### Searching crystals that contain palladium for a desired density

Among 15 crystals that contain palladium, we look for one with a density of 10.353 g/cm³, within 0.200 g/cm³, calculating the density with PBE in VASP for one candidate at a time. For guidance we list the known mean atomic mass of each candidate:

| candidate | mean atomic mass (u) |
|---|---|
| PdPt (P4/mmm) | 150.75 |
| Pd4N (Pm-3m) | 87.94 |
| PdBi (P2_1/c) | 157.70 |
| Y4InPd4Bi (P4/m) | 110.51 |
| Fe3Pd (P-6m2) | 68.49 |
| CoPd3N (P4/mmm) | 78.44 |
| CuPdSnBi (Pmm2) | 124.41 |
| In2NiPd (P2_1/m) | 98.69 |
| Co2PdPtSi4 (Pm) | 66.46 |
| HgPd2Se3 (P-3m1) | 108.39 |
| Fe2CoNi4Pd (C2/m) | 63.98 |
| In3CuAu2PdSn (Pmm2) | 128.38 |
| NiPdSn2 (P-3m1) | 100.63 |
| Al3GaPd4 (R3) | 72.04 |
| Fe2PdPt (I4/mmm) | 103.30 |

Earlier work on crystals that contain palladium shows that their mean atomic mass and density mostly rise together: a higher mean atomic mass tends to mean a higher density. This informs our choice. The first candidate is In2NiPd, with a density of 9.309 g/cm³. To bring the result up, we pick a crystal with a higher mean atomic mass, namely Y4InPd4Bi (110.51 u), and obtain 8.059 g/cm³. Against expectation, the value for Y4InPd4Bi moved away from the target, so the mean atomic mass is only part of the picture. We continue nonetheless. Since the value is too low, the next candidate should have a higher mean atomic mass. We chose PdPt, with 150.75 u, and found 16.267 g/cm³. Following a straight line through the previous two results, the target lies at a mean atomic mass of about 121.76 u. We therefore take CuPdSnBi, whose mean atomic mass of 124.41 u is closest among the rest, and obtain 9.591 g/cm³. A straight line through the last two results puts the target at a mean atomic mass of about 127.42 u. Of the candidates left, In3CuAu2PdSn comes nearest, with 128.38 u, and it gives 10.428 g/cm³. This is close enough to 10.353 g/cm³ to satisfy the tolerance, and we take this crystal as the result.